Here the target is a lattice parameter a of 6.9918 Å for NbWO4 (Cmmm), within 0.0020 Å, and the quantity we vary is the pressure. Calculations are done with PBE in VASP. Keep in mind that calculations are available only at 0, 2, 4 and 6 GPa, so the answer has to be one of these settings.

Starting at 2 GPa, we find 7.0218 Å. So far the result is too high. Recall that pressure usually shortens the lattice parameters. Following that, we try 4 GPa next and obtain 7.0066 Å. Fitting a straight line to the last two results suggests 5.9 GPa. Rounding to the nearest available setting, we run 6 GPa and get 6.9915 Å. The target is met within the tolerance, and the search is complete.

The following table gathers every run from the steps above, in the order they were made.

```json
[
  {"pressure (GPa)": 2, "a (Å)": 7.0218},
  {"pressure (GPa)": 4, "a (Å)": 7.0066},
  {"pressure (GPa)": 6, "a (Å)": 6.9915}
]
```